### Data on ZrNbCN (P4/mmm): pressure and the resulting change in volume per atom

This section records a search for the pressure that brings the change in volume per atom of ZrNbCN (P4/mmm) to -3.3 %, with a tolerance of 0.2 %. All runs use PBEsol in VASP. Calculations are available only at the following settings: 4, 8, 12 and 16 GPa.

Starting at 12 GPa, the result is -3.8 %.

This is too low, and one run does not show which way to move, so a second run is made at 4 GPa. It gives -1.3 %.

The target is enclosed by the runs at 4 GPa and 12 GPa, so the search moves to 8 GPa. This gives -2.6 %.

The target of -3.3 % is bracketed by the neighbouring settings 8 GPa and 12 GPa, but neither result lies within the tolerance. The closest is 12 GPa, which gives -3.8 %. A linear interpolation between the two results suggests that the target would be reached at around 10.3 GPa. No setting is therefore selected.